# Dependence of the mean nearest-neighbour distance of ZrO2 (P4_2/nmc) on biaxial strain in the (001) plane

This search determines the biaxial strain in the (001) plane that brings the mean nearest-neighbour distance of ZrO2 (P4_2/nmc) to 2.0918 Å (tolerance 0.0020 Å). Each run is a PBEsol calculation in VASP 6.6.1. Runs are available only at 0, +1, +2 and +3 %.

We begin at 0 % and obtain 2.0768 Å. The last result is too low. Given that stretching a crystal usually moves its atoms apart, the search continues with +2 %. The result there is 2.0953 Å.

The target falls between 0 % and +2 %. A run at +1 % gives 2.0861 Å. Neither +1 % nor +2 % gives a result within the tolerance, although the target of 2.0918 Å falls between them. These are neighbouring settings, so no other choice remains. The closest result is 2.0953 Å, for +2 %, and a straight line between the two points reaches the target at about +1.6 %.